Target: a minimum direct gap of 3.264 eV ± 0.006 eV for SiC (P3m1), by adjusting the shear strain between [0001] and [1-100]. Calculations: r2SCAN, Quantum ESPRESSO 7.5. The crystal structures were relaxed beforehand with PBEsol. Only the settings 0, +1.12, +2.25 and +3.38 % are available for runs.

Starting at 0 %, the result is 3.301 eV.

+2.25 % is tried next and gives 3.252 eV. It was the only direction left, because the first run used an extreme setting and its value was too high.

The target is bracketed by 0 % and +2.25 %. Running at +1.12 % yields 3.280 eV.

The closest result is 3.252 eV for +2.25 %, which is still outside the tolerance. Its neighbour setting gives a result on the other side of 3.264 eV, so the target lies between +1.12 % and +2.25 %. A straight line through both results crosses the target at about +1.8 %.